Finding the strain along [0001] under uniaxial stress that gives YScAlN3 (P3m1) a wanted basal-plane lattice thermal conductivity at 300 K

For YScAlN3 (P3m1), we look for the strain along [0001] under uniaxial stress that brings the basal-plane lattice thermal conductivity at 300 K to 9.12 W/(m K), within 0.09 W/(m K). Each setting is calculated with PBEsol, using VASP 6.6.1. The available settings are -2, -1, 0, +1 and +2 %. Runs at other values are not possible.

At 0 % the result is 8.65 W/(m K). The value is below the target. With a single point the direction is not yet known, so we try -2 % next and get 9.46 W/(m K). From the last two results, a straight line meets the target at roughly -1.2 %. The run at -1 %, the closest available, gives 9.10 W/(m K). Since this lies within the tolerance, the setting is accepted and the search ends.